Among 11 crystals that contain indium, I searched for the one whose effective electron mass is 0.280 mₑ, with a tolerance of 0.009 mₑ. I calculated the effective electron mass for each candidate in turn using r2SCAN in VASP 6.6.1.

The table below lists the band gap of each candidate, taken from earlier calculations.

| candidate | band gap (eV) |
|---|---|
| Al2In3Sb2P3 (Cm) | 0.90 |
| Al2InBN4 (Cm) | 2.54 |
| AlGa4InAs6 (P3m1) | 0.54 |
| GaInS2 (R3m) | 0.68 |
| Y6ScInN8 (P2/m) | 0.91 |
| In3SbP2 (I-4m2) | 0.30 |
| In2O3 (Fdd2) | 1.18 |
| AlIn3SbAsP2 (Ima2) | 0.53 |
| ScIn3N4 (Cm) | 1.05 |
| ScIn2BN4 (P3m1) | 0.95 |
| Al3InAg4Te8 (C2) | 1.29 |

Earlier results for crystals that contain indium show that those with a larger band gap mostly have a larger effective electron mass. I used this to guide my choice. For In2O3, the first candidate, I got an effective electron mass of 0.178 mₑ. Since the result was below the target, I moved to a larger band gap and tried Al3InAg4Te8 (1.29 eV), which gave 0.131 mₑ. With Al3InAg4Te8, the search moved away from the target instead of closer, so the band gap is not all that counts. I still went on with the search. To bring the result up, I went to Al2InBN4, which has a larger band gap (2.54 eV). Its result was 0.286 mₑ. I took this crystal as the answer, having made three runs.